Finding the strain along [110] under uniaxial stress that gives SnO2 (I4_1/amd) a chosen mean nearest-neighbour distance

Here the task is to find the strain along [110] under uniaxial stress that brings the mean nearest-neighbour distance of SnO2 (I4_1/amd) to 2.0611 Å, with a tolerance of 0.0005 Å. The runs are done with PBEsol in VASP 6.6.1. Keep in mind that the only settings I am able to compute are -3, -2, -1 and 0 %.

The first run, at 0 %, gives 2.0647 Å.

So far the result is too high, and I know that stretching a crystal usually moves its atoms apart. That points me to -2 %. It gives 2.0580 Å.

A linear estimate based on the last two runs points to about -1.1 %. At -1 %, the nearest available setting, the result is 2.0612 Å.

That meets the target 2.0611 Å within the tolerance, and I stop.